Here I determine the biaxial strain in the (001) plane at which TiVO4 (P-42_1m) reaches a density of 4.271 g/cm³, within 0.004 g/cm³, by calculation with PBE in SIESTA. Runs are only possible at 0, +0.5, +1 and +1.5 %.

I start at 0 %, which gives 4.359 g/cm³. So far the value is too high. From physics, stretching a crystal usually lowers its density. I therefore continue with +1 %, and the result is 4.301 g/cm³. The straight line through the last two runs crosses the target at about +1.52 %. I therefore calculate at +1.5 %, the nearest setting, which yields 4.272 g/cm³. I am now within the tolerance of the target and stop after three runs.

The table below lists every run I made, in the order I made them.

| strain (%) | density (g/cm³) |
|---|---|
| 0 | 4.359 |
| 1 | 4.301 |
| 1.5 | 4.272 |